We look for the biaxial strain in the (100) plane at which the strain normal to the plane of NbW2Si3Ge3 (I4mm) reaches 1.310 %, within 0.200 %, using PBEsol in VASP. We can run at -2, -1, +1 and +2 % only.

A first run at +1 % returns -0.852 %. Next comes -2 %, chosen because a crystal that is stretched in a plane usually gets thinner across it and the value so far is too low. This run gives 1.651 %. The target lies between the results at -2 % and +1 %, so the next run is at -1 %. It gives 0.870 %. The search ends without a match. Between the neighbouring settings -2 % and -1 % the results bracket 1.310 %, but both miss the tolerance. -2 % comes closest at 1.651 %. Interpolating linearly, the target would be reached at about -1.6 %.